## Finding the pressure that gives Cs2InAgBr6 (Fm-3m) a chosen minimum direct gap

Aim: find the pressure at which Cs2InAgBr6 (Fm-3m) has a minimum direct gap of 1.800 eV, within 0.003 eV. Method: PBE0, run in VASP. The structures had been relaxed beforehand with PBEsol. Calculations are limited to 0, 1.5, 3, 4.5 and 6 GPa.

The first run, at 1.5 GPa, gives 1.841 eV. Too high. The direction is not yet known, so a second run is made at 4.5 GPa. It gives 1.807 eV. Right direction, too short a step. At 6 GPa, further on, the value is 1.799 eV. That meets the target of 1.800 eV within the tolerance, so no further runs are needed. Interpolated between runs, the value would be exactly 1.800 eV at about 5.81 GPa.